## Searching over the biaxial strain in the (110) plane for a wanted minimum direct gap of ZnIn4CdO8 (F-43m)

Which biaxial strain in the (110) plane gives ZnIn4CdO8 (F-43m) a minimum direct gap of 1.139 eV? A result within 0.009 eV counts as a hit. Runs are made with PBEsol in VASP. The runs are limited to -1, 0, +1 and +2 %.

At 0 %, the first run gives 1.102 eV. The result is below the target. We do not yet know the direction. A second run at +1 % gives 1.045 eV. A straight line through the last two runs reaches the target at about -0.6 %. The nearest available setting is -1 %. It gives 1.135 eV. This value is close enough to the target. No further runs are needed.